Using PBE0 in PySCF 2.15.1, we calculate the band gap of SiSn (wurtzite) at several settings of the biaxial strain in the (0001) plane, looking for the one that gives 1.123 eV within 0.020 eV. The geometry of each crystal comes from an earlier relaxation with r2SCAN, a separate method. Runs are available at 0, +0.75, +1.5 and +2.25 % and at no other settings.

A first calculation at 0 % yields 1.507 eV. The value from the first run, made at the end of the range, is too high. The remaining settings all lie on one side, so +0.75 % comes next. It yields 1.373 eV. The straight line through our last two points crosses the target near +2.15 %. Running at +2.25 %, the closest setting, gives 1.110 eV. That result is close enough to 1.123 eV, and we can stop.